### A target ionisation energy among films that contain arsenic

The question now is which of 14 films that contain arsenic has an ionisation energy of 5.183 eV, to within 0.030 eV. I calculate the ionisation energy with PBEsol in GPAW 26.7.0, one candidate at a time. For each candidate the mean nearest-neighbour distance is already available from earlier calculations. I list them here.

| candidate | crystal structure | film | mean nearest-neighbour distance (Å) |
|---|---|---|---|
| AlB3As2P2(010) | Cm | 8.5 Å | 2.032 |
| AlIn2As3(100) | Imm2 | 6.3 Å | 2.518 |
| Al5As3P2(100) | Imm2 | 5.9 Å | 2.384 |
| BaAgAs(11-20) | P6_3/mmc | 4.6 Å | 2.756 |
| Al4As3P(010) | Cm | 6.0 Å | 2.398 |
| AlGa2As3(010) | Cm | 6.0 Å | 2.455 |
| YAsO4(110) | I4_1/amd | 5.0 Å | 1.804 |
| In2AsP(11-20) | P3m1 | 8.4 Å | 2.540 |
| AlAs(110) | zinc blende | 16.1 Å | 2.449 |
| InAs(110) | zinc blende | 8.6 Å | 2.616 |
| Al5As2P3(110) | – | 10 Å, As at the surface | 2.362 |
| AgAsPI(110) | Pmm2 | 5.5 Å | 2.409 |
| LiInAsCl(11-20) | R3m | 8.4 Å | 2.456 |
| Ga3In2As5(100) | C2 | 13.8 Å | 2.520 |

Earlier results for films that contain arsenic show that those with a larger mean nearest-neighbour distance mostly have a lower ionisation energy. I use this to guide my choice. My first choice is YAsO4(110), with a result of 7.625 eV. Since the value lies above the target, I choose a crystal with a larger mean nearest-neighbour distance. This is LiInAsCl(11-20) (2.456 Å), which gives 5.203 eV. The result lies within the tolerance of the target, which makes this the crystal I wanted.